For Li4NCl (R-3m), we look for the biaxial strain in the (0001) plane that brings the mean nearest-neighbour distance to 2.0659 Å, within 0.0007 Å. Each run uses PBEsol in Quantum ESPRESSO. Here the calculations cover -1, -0.5, 0, +0.5 and +1 % and no other settings.

The first run, at -0.5 %, gives 2.0627 Å. Right now we are too low. Here the physics helps: stretching a crystal usually moves its atoms apart. That points us to 0 %, which gives 2.0663 Å. That is within the tolerance, so we stop here after two runs.